Crystals of space group R3m screened for a given elastic constant C13

The task was to find which of 12 crystals of space group R3m had an elastic constant C13 of 129.9 GPa, within 2.0 GPa. The elastic constant C13 was calculated with rigid-ion Morse in LAMMPS for one candidate at a time. The volume per atom of each candidate was already known from earlier calculations and is listed below.

| candidate | volume per atom (Å³) |
|---|---|
| Mg3Zn4O7 | 11.8 |
| Sc2ZnO4 | 12.4 |
| MgCoO2 | 12.1 |
| Mg2Zn5O7 | 11.8 |
| CaMgFe4O8 | 11.0 |
| MgCo4O5 | 12.0 |
| CaZnFe4O8 | 10.9 |
| MgSc2O4 | 12.5 |
| MgZn4O5 | 11.7 |
| MgZn3GeO6 | 11.1 |
| Mg3Al2O6 | 10.5 |
| MgZn6O7 | 11.7 |

Previous results for crystals of space group R3m pointed to a lower elastic constant C13 in those with a larger volume per atom, and this served as the guide for the search.

The first candidate was MgSc2O4, whose elastic constant C13 came out at 86.2 GPa. Since the value was too low, the next candidate had a smaller volume per atom. This was CaZnFe4O8, with a volume per atom of 10.9 Å³, and it gave 130.2 GPa. This crystal met the requirement, and no further candidates were checked.